This search determined the biaxial strain in the (11-20) plane at which the band gap of CdS (wurtzite) equalled 2.155 eV within 0.007 eV, using HLE17 in VASP. The crystal structures had been relaxed beforehand with r2SCAN. The runs were restricted to the following settings: 0, +0.5, +1 and +1.5 %.

At 0 %, the starting point, the result was 2.235 eV. At the outermost setting, the first run had returned a value above the target. The search continued on the one remaining side with +1 %, which gave 2.150 eV.

With this value inside the tolerance, the search was complete after two runs. Interpolation between the runs placed the exact value of 2.155 eV at roughly +0.941 %.